**Finding the strain along [001] under uniaxial stress at which CoNiPd2O4 (P2/m) reaches a target maximum atomic spin moment**

For CoNiPd2O4 (P2/m), the aim is to find the strain along [001] under uniaxial stress at which the maximum atomic spin moment comes to 0.46 μB, within 0.01 μB, using LDA calculations in SIESTA. All calculations start from structures relaxed earlier with PBEsol. Within this work, runs are possible at -4.5, -3, -1.5 and 0 % and at no other settings.

Starting at 0 %, the calculation gives 0.32 μB. Because the opening run already used the outermost setting and came out too low, the search could move in one direction only. The next run used -1.5 %, with the result 0.39 μB.

From a straight line through the last two points, about -3.0 % should reach the target. Running at the nearest setting, -3 %, gives 0.43 μB. Drawing a straight line through the last two results puts the target at about -4.1 %, so the next run is at -4.5 %, the nearest setting available. It gives 0.46 μB. Here the tolerance is met, and the search stops after four runs in total.